Candidates: 12 crystals that contain oxygen. Target elastic constant C33 53.6 GPa ± 10.0 GPa. One calculation per candidate, MACE-MPA-0, MACE. Candidates with their formation energy, as calculated before:

<table>
<tr><th>candidate</th><th>structure</th><th>formation energy (eV/atom)</th></tr>
<tr><td>ScInBi2O6</td><td>R3</td><td>-2.030</td></tr>
<tr><td>Th2ZrO6</td><td>P-3m1</td><td>-3.816</td></tr>
<tr><td>ScHfTaO6</td><td>P4_2nm</td><td>-3.466</td></tr>
<tr><td>KNa2AgO2</td><td>I4mm</td><td>-1.092</td></tr>
<tr><td>Y4P2O3</td><td>P-6m2</td><td>-2.444</td></tr>
<tr><td>Na2NbBiO6</td><td>R3</td><td>-1.927</td></tr>
<tr><td>TiO2</td><td>P3_221</td><td>-3.176</td></tr>
<tr><td>LaLuO3</td><td>P6_3/mmc</td><td>-3.705</td></tr>
<tr><td>Sc2O3</td><td>P-3m1</td><td>-3.579</td></tr>
<tr><td>NaNb2AgO6</td><td>R3</td><td>-2.257</td></tr>
<tr><td>ScGaCu2O4</td><td>P-3m1</td><td>-1.967</td></tr>
<tr><td>BaSrHfSnO6</td><td>P4/mmm</td><td>-2.932</td></tr>
</table>

Among crystals that contain oxygen, those with a higher formation energy have mostly had a lower elastic constant C33 in earlier results, so the search uses formation energy as a guide.

The first candidate, Sc2O3, gives 197.1 GPa. Too high, so the search moves to a higher formation energy. Y4P2O3, with -2.444 eV/atom, gives 179.6 GPa. Above target, so higher formation energy next: Na2NbBiO6, formation energy -1.927 eV/atom, gives 80.1 GPa. Above target. The next candidate, KNa2AgO2, has a higher formation energy of -1.092 eV/atom and returns 48.0 GPa. This crystal fits. No further candidates checked.